Target: a band gap of 2.107 eV for MgCd2Se3 (P3m1), within 0.030 eV. Calculations with r2SCAN in VASP search over share of Cd replaced by Zn. The search is limited to runs at 0, 33.3, 66.7, 83.3 and 100 %.

The first run, at 83.3 %, gives 1.961 eV.

This is below the target. To find the direction, a second run follows at 66.7 %, giving 1.884 eV.

The value moved away from the target, so the search turns to 100 %: 2.113 eV.

With 2.113 eV at 100 %, the target of 2.107 eV is met after three runs.

Interpolation between the runs gives about 99.3 % for exactly 2.107 eV.